This search covers 9 crystals that contain palladium and targets a density of 4.46 g/cm³ within 0.20 g/cm³. The density is calculated for each candidate in turn, with PBEsol in SIESTA.

Each candidate's mean atomic mass is already available, as shown below.

```
candidate	structure	mean atomic mass (u)
PdSn4	Ccce	116.25
NiCuPdSn	Pmmm	86.84
FePd	P4/mmm	81.13
Ti3Pd3Si2Ge	P-62m	65.74
HfAlPd	half-Heusler	103.96
Zn2NiPd	Pmmm	73.97
Pd4SiGe3	Pm	83.96
CoPd3Si8	Cmmm	50.24
Li2AlPd	F-43m	36.82
```

For crystals that contain palladium, earlier results suggest that the density is mostly higher where the mean atomic mass is higher, and the search follows this trend.

1. PdSn4 comes first, and its density is 8.06 g/cm³.
2. To bring the value down, the search moves to a lower mean atomic mass and takes Ti3Pd3Si2Ge (65.74 u), which gives 7.33 g/cm³.
3. The value is above the target. The next candidate should have a lower mean atomic mass. Li2AlPd has 36.82 u, and it gives 4.38 g/cm³.

That matches the target of 4.46 g/cm³, so this is the crystal sought.